We determine, with PBEsol calculations in GPAW 26.7.0, the biaxial strain in the (110) plane that brings the volume per atom of Al2Pt (antifluorite) to 17.341 Å³ within 0.020 Å³. The available settings are limited to 0, +1.5, +3 and +4.5 %.

The first run, at 0 %, gives 17.154 Å³. The value so far is too low. Since stretching a crystal usually gives it more volume, the next setting is +3 %, which gives 17.445 Å³. Drawing a straight line through the last two results gives about +1.9 % for the target. We use +1.5 %, the nearest available setting, and obtain 17.344 Å³. This meets the target of 17.341 Å³ within the tolerance, and no further runs are needed.